The goal is a mean nearest-neighbour distance of 1.953 Å for Mg2GeSnN4 (Pc), give or take 0.001 Å. The question is what biaxial strain in the (001) plane gets there. We use PET-OMat-S calculations in UPET to find out. Runs were possible at a fixed set of settings only. These were -1, 0, +1 and +2 %.

The search begins at 0 %, with a result of 1.960 Å. It is known that stretching a crystal usually moves its atoms apart. With the value too high, the search turns to -1 %. The result there is 1.953 Å. This is close enough to the target of 1.953 Å. The search stops after two runs.